To find which of 10 crystals that contain silicon reaches an exciton binding energy of 1.63 eV within 0.04 eV, calculations with HSE06+BSE in VASP are made candidate by candidate. The structures used here had been relaxed beforehand with HSE06. Values of the refractive index at 589 nm with excitons for all candidates are available from earlier calculations and appear below.

| candidate | structure | refractive index at 589 nm, with excitons |
|---|---|---|
| ZrSiO4 | F-43m | 1.62 |
| SnSiO4 | P321 | 1.68 |
| SiO2 | I4_1/amd | 1.76 |
| TiSiO4 | F-43m | 1.69 |
| SiO2 | P6_222 | 1.55 |
| SiO2 | C2/m | 1.75 |
| SiO2 | P3_221 | 1.60 |
| BaSiF6 | R-3m | 1.52 |
| ZrHfSiGeO8 | I-4m2 | 2.05 |
| SiC3N4 | Pm | 2.36 |

The choice is guided by earlier results for crystals that contain silicon: in these, a higher refractive index at 589 nm with excitons mostly comes with a smaller exciton binding energy.

Calculated first, SiO2 (C2/m) gives 0.62 eV. With the result below the target, BaSiF6 is chosen for its lower refractive index at 589 nm with excitons of 1.52. It gives 1.66 eV. Since this is within the tolerance of the target value, this crystal is the one that was looked for, found after two runs.